This section seeks, among 8 crystals of the NiAs type that contain tin, a crystal whose lattice parameter c equals 5.765 Å to within 0.070 Å, with each candidate calculated in turn using PBE as implemented in the unnamed plane-wave code. Each candidate's mean atomic mass is available beforehand and is given in the following table.

\begin{tabular}{lr}
\hline
candidate & mean atomic mass (u) \\
\hline
AuSn & 157.84 \\
CuSn & 91.13 \\
GaSn & 94.22 \\
PtSn & 156.90 \\
AlSn & 72.85 \\
SnPb & 162.95 \\
CoSn & 88.82 \\
GeSn & 95.67 \\
\hline
\end{tabular}

Among crystals of the NiAs type that contain tin, a higher mean atomic mass has mostly gone together with a larger lattice parameter c in earlier results, which provides a guide for the search.

Starting with CoSn, the calculation gives a lattice parameter c of 4.913 Å. The result is too low, so a candidate with a higher mean atomic mass is needed, and PtSn, at 156.90 u, gives 5.511 Å. The result lies below the target, so the next candidate should have a higher mean atomic mass. This is SnPb, whose mean atomic mass is 162.95 u, and it yields 7.222 Å. The last two results, joined by a straight line, point to a mean atomic mass of about 157.80 u. The search therefore continues with AuSn, whose mean atomic mass of 157.84 u is the closest among those left, and obtains 5.660 Å. Across the four runs carried out, no crystal met the requirement. The guiding rule and the values already obtained indicate that the desired mean atomic mass should lie between 157.84 u and 162.95 u, and because none of the untried candidates falls inside these bounds, the search was brought to an end. The nearest value was found for AuSn, namely 5.660 Å.